We look among 12 point defects in crystals that contain phosphorus for a defect formation energy of 2.1 eV, within 0.2 eV. The defect formation energy is computed for a single candidate at a time, using PET-MAD-S 1.6+D3(BJ) in UPET 0.3.1.

Past calculations have worked out the maximum shift of a host atom for each of these crystals. The table below collects them.

```
candidate    crystal structure                                                                                                defect  max. shift of a host atom (Å)
AlGa7As6P2                  R3                                                  As vacancy (next to 1 Al and 3 Ga), cell of 31 atoms                            1.1
AlGa2As2P                 P3m1                                                    Ga-on-As antisite (next to 4 Ga), cell of 24 atoms                            0.0
In4As3P                   Amm2                                                           In vacancy (next to 4 As), cell of 31 atoms                            0.3
GaP                       R-3m                                                                    P-on-Ga antisite, cell of 28 atoms                            0.1
NbP                     I4_1md                                                                          Nb vacancy, cell of 35 atoms                            0.1
Al2Ga4As3P3                 P1                                                      P-on-Ga antisite (site 2 of 4), cell of 36 atoms                            0.1
Al4SbAs2P                P-42m                                                                    As-on-P antisite, cell of 64 atoms                            0.1
TaNbP2                      Cm                                                                     Ta interstitial, cell of 25 atoms                            1.6
Al2Ga2As3P               P-4m2  Al-on-As antisite (next to 2 Al and 2 Ga), +0.5% biaxial strain in the (001) plane, cell of 32 atoms                            0.1
Al2Ga2SbP3                 R3m                                                                          Sb vacancy, cell of 31 atoms                            0.5
WMoP2Cl2                  P3m1                         Mo-on-W antisite, +2.25% biaxial strain in the (0001) plane, cell of 24 atoms                            0.0
Al3In2As3P2                R3m                                                      P-on-As antisite (site 2 of 3), cell of 30 atoms                            0.1
```

Earlier results for point defects in crystals that contain phosphorus show a pattern. Those with a larger maximum shift of a host atom mostly have a higher defect formation energy. This guides the choice of the next candidate.

1. The search begins with the Ta interstitial in TaNbP2. The calculation gives 6.2 eV.
2. The result is above the target. We turn to a crystal with a smaller maximum shift of a host atom: the Sb vacancy in Al2Ga2SbP3, at 0.5 Å. Its result is 2.0 eV.

That is close enough to 2.1 eV. The search among the crystals ends here.